We searched among 9 crystals that contain lutetium for one with a density of 8.967 g/cm³, within 0.100 g/cm³, calculating the density with PET-MAD-S 1.6+D3(BJ) in UPET for one candidate at a time. The known values of the mean atomic mass for the candidates are collected in the following table.

```
candidate	structure	mean atomic mass (u)
RbLuO2	R-3m	73.11
LuY2Ni3Sb3	P3m1	99.35
LuBe2N2Cl	P-6m2	42.74
LuSc3N4	P-43m	45.73
LuTlO2	R-3m	102.84
LiLuF4	I4_1/a	42.98
LuAgNF	R3m	78.96
LuF3	P-3c1	57.99
LuSc5Ta2O14	C2	44.80
```

The choice of candidates was guided by earlier results for crystals that contain lutetium, in which a higher mean atomic mass mostly goes together with a higher density.

We began with LiLuF4, for which the calculation yields 6.329 g/cm³. The value falls short of the target, and we therefore selected LuAgNF, whose mean atomic mass of 78.96 u is higher. Its calculation gives 9.019 g/cm³. LuAgNF meets the target with 9.019 g/cm³, after two runs in total.